Using PBEsol in the unnamed plane-wave code, I looked for the biaxial strain in the (001) plane at which the effective electron mass of Sc2TaNbO8 (I-4) equals 2.9 mₑ to within 0.1 mₑ. The settings available to me were limited to -3, -2, -1 and 0 %.

My first run, at 0 %, gives 2.4 mₑ.

Because I had started at an extreme setting and fallen short, there was only one direction left to go. I moved to −2 % and obtained 2.9 mₑ.

That is close enough to the target of 2.9 mₑ, so the search ends after two runs.